# Selecting from crystals that contain titanium by Drude plasma energy

The task is to find, among 9 crystals that contain titanium, a crystal whose Drude plasma energy is 6.5 eV, to within 0.2 eV. Each candidate is calculated in turn with PBE in Quantum ESPRESSO 7.5. For each candidate, the Fermi velocity is known from earlier calculations:

\begin{tabular}{lrr}
\hline
candidate & structure & mean Fermi velocity (×10⁵ m/s) \\
\hline
TiNbCN & R3m & 6.146 \\
TiFe & CsCl type & 4.207 \\
TiH2 & fluorite & 1.897 \\
TiVC2 & P4/mmm & 4.238 \\
TiPd3 & Cu3Au type & 2.399 \\
TiTaCN & P4/mmm & 7.777 \\
TiAl & I4\_1/amd & 3.049 \\
Ti2N & R-3m & 2.932 \\
TiN & rock salt & 7.040 \\
\hline
\end{tabular}

In earlier results for crystals that contain titanium, the Fermi velocity and the Drude plasma energy have mostly risen together, so that a higher Fermi velocity usually means a higher Drude plasma energy. We follow this pattern when choosing the next candidate. The first candidate is TiN, with a Drude plasma energy of 7.7 eV. This is too high, so a crystal with a lower Fermi velocity comes next: TiNbCN, with 6.146 ×10⁵ m/s. It gives 6.4 eV. This crystal therefore meets the target, and the search stops after two runs.